This search looks for the isotropic strain at which the minimum direct gap of BN (wurtzite) hits 7.78 eV to within 0.02 eV, using PBEsol as implemented in the unnamed code. The setup allows runs at 0, +0.6, +1.2, +1.8, +2.4 and +3 % and at nothing in between.

A first calculation at 0 % yields 8.21 eV. The first run sat at one end of the available range and came out too high, so only settings on one side remain. The next run uses +0.6 % and gives 8.13 eV. A linear estimate from the last two runs points to about +3.23 %. We run at the closest available setting, +3 %, and get 7.77 eV. That is close enough to 7.78 eV to count, so the search ends after three runs.